For Mo4Se3S5 (Pm), the share of Se replaced by Te was varied to bring the volume per atom to 18.59 Å³, within 0.10 Å³. Each run was an LDA calculation in CP2K. Runs were possible only at the settings 0, 33.3, 66.7 and 100 %, so the calculations were limited to these values.

At 0 %, the first calculation gave 17.96 Å³. The value from the first run was too low, and that run had been made at one end of the range of settings. This left only settings on one side, and of these 33.3 % was run next, giving 18.54 Å³. Since this lay within the tolerance, no further runs were needed, and two runs had been made in total.